The target is a basal-plane phonon-limited resistivity at 300 K of 51.1 μΩ cm for Ti (hcp), with an accepted deviation of 0.2 μΩ cm. The required pressure is found from a series of PBEsol calculations in the unnamed code. Calculations can be performed only at 0, 1.5, 3 and 4.5 GPa.

The first run is made at 0 GPa and gives 52.7 μΩ cm. With the first run made at a limit of the range and its value too high, settings on only one side are left for consideration. 3 GPa is selected next. The result is 50.2 μΩ cm. A linear estimate places the target at about 1.9 GPa. Since 1.5 GPa is the nearest setting available, the next run is made there, with a result of 51.2 μΩ cm. The search therefore ends, the target of 51.1 μΩ cm having been reached within the tolerance after three runs.